# GaAlAs2 (Cm): reaching a target transverse strain by varying the strain along [100] under uniaxial stress

For GaAlAs2 (Cm), the task is to find the strain along [100] under uniaxial stress at which the transverse strain comes to 0.227 %, give or take 0.040 %. The runs were done with GFN1-xTB in tblite. Keep in mind that we can only run the calculations at -1.6, -0.8, +0.8 and +1.6 %, so the answer has to be one of those settings.

At +1.6 %, the starting point, the result is -0.392 %.

The current result is too low, and a crystal that is stretched in one direction usually shrinks across it. Putting those two together, the next setting to try was -0.8 %. It gave 0.209 %. This is close enough to the target of 0.227 %, and the search ends after two runs.